How the share of Ta replaced by V controls the density of Ta3NbO10 (Pm)

We want to know the share of Ta replaced by V for which the density of Ta3NbO10 (Pm) comes to 5.5 g/cm³ within 0.1 g/cm³. Calculations with r2SCAN, carried out in VASP 6.6.1, will tell us. Only 0, 33.3, 66.7 and 100 % are available as settings for the runs, and any answer must be chosen from among them.

The first calculation, at 100 %, yields 3.4 g/cm³. Run one took an extreme setting and fell short. Settings on one side are all that is left. Trying 33.3 % gives 4.8 g/cm³. That moved us towards the target without reaching it, so the next run is further on, at 0 %. It gives 5.5 g/cm³. The result is within the accepted tolerance, so we can stop.